Here we search 12 films that contain silicon for an ionisation energy of 5.619 eV. The tolerance is 0.100 eV. We calculate one candidate after the other with revPBE in GPAW. The structures used here come from an earlier relaxation with PBE. Earlier calculations give the band gap of each candidate. Here they are.

| candidate | crystal structure | film | band gap (eV) |
|---|---|---|---|
| MgSiN2(100) | Pna2_1 | 13.3 Å | 2.260 |
| TiPtSi(110) | half-Heusler | 10.4 Å | 0.160 |
| Si4GeSn(100) | Imm2 | 8.1 Å, H-capped | 0.975 |
| TiSiO4(010) | Cmmm | 12.7 Å | 1.194 |
| Si2GeSn3(010) | Imm2 | 8.6 Å, H-capped | 0.293 |
| TiSiC2(11-20) | P3m1 | 8.0 Å | 0.798 |
| SiGeSn2(110) | C2/m | 18.3 Å, H-capped | 0.389 |
| SiGeO4(100) | P-42_1m | 8.7 Å | 2.842 |
| SiO2(110) | C222_1 | 13.2 Å | 1.686 |
| Si3GeSn2C4(11-20) | P3m1 | 3.4 Å | 0.871 |
| MgSiO3(001) | C2/c | 7.4 Å | 2.599 |
| Si3N4(0001) | P6_3/m | 4.4 Å | 1.240 |

Earlier results for films that contain silicon show that those with a larger band gap mostly have a higher ionisation energy. We use this to guide the choice. First up is Si2GeSn3(010), with an ionisation energy of 4.090 eV. This is too low, so we go to a crystal with a larger band gap. That is Si3N4(0001), with 1.240 eV. Its result is 5.579 eV. That is close enough to 5.619 eV. This crystal is the one we wanted.